# Which biaxial strain in the (0001) plane gives Cr2AlC (P6_3/mmc) the required in-plane stress

The task is to find the biaxial strain in the (0001) plane at which the in-plane stress of Cr2AlC (P6_3/mmc) reaches -3.0 GPa, within 0.3 GPa. CHGNet 0.3.0 calculations in the chgnet package provide the answer. The setup permits calculations at -2, -1, +1 and +2 % and at no other settings.

We start at +1 % and obtain 1.6 GPa. The current result is too high, and more stretching needs more tensile stress. The search therefore tries -2 % next and obtains -2.9 GPa. That meets the target of -3.0 GPa within the tolerance, and the search stops.